Among 15 films with (10-10) faces, one with a surface energy of 1.637 J/m² within 0.080 J/m² is sought. PET-OMat-S calculations in UPET, one candidate at a time.

Earlier calculations give the mean nearest-neighbour distance of each candidate:

| candidate | crystal structure | film | mean nearest-neighbour distance (Å) |
|---|---|---|---|
| Sc2GaN3(10-10) | P-3m1 | 8.2 Å | 2.04 |
| Mg2SnS3(10-10) | P-3m1 | 13.1 Å | 2.51 |
| TaMoN2(10-10) | P-3m1 | 7.4 Å | 2.13 |
| TaNb2C3(10-10) | P-3m1 | 10.9 Å | 2.14 |
| KBiS2(10-10) | R-3m | 4.8 Å | 2.69 |
| AlP(10-10) | wurtzite | 6.7 Å | 2.31 |
| TiMoC2(10-10) | R-3m | 3.5 Å | 2.04 |
| TiMoN2(10-10) | P-3m1 | 7.4 Å | 2.09 |
| Co3Ni2Ir(10-10) | P-3m1 | 8.8 Å | 2.44 |
| MnSb(10-10) | NiAs type | 10.6 Å | 2.70 |
| ZrRuAs(10-10) | P-62m | 22.7 Å | 2.61 |
| Ta2NbP3(10-10) | P-62m | 14.8 Å | 2.52 |
| TaN(10-10) | NiAs type | 7.5 Å | 2.16 |
| Mn3Ga2InNi6(10-10) | P-3m1 | 10.8 Å | 2.44 |
| HfTi2N3(10-10) | P-3m1 | 5.3 Å | 1.97 |

Earlier results for films with (10-10) faces show that a larger mean nearest-neighbour distance mostly goes with a lower surface energy. This guides the choice of candidates.

Starting with HfTi2N3(10-10): surface energy 2.558 J/m². The value is above the target, so the next candidate has a larger mean nearest-neighbour distance. This is TaN(10-10) (2.16 Å), which gives 1.685 J/m². This crystal is the one looked for, and the search ends here.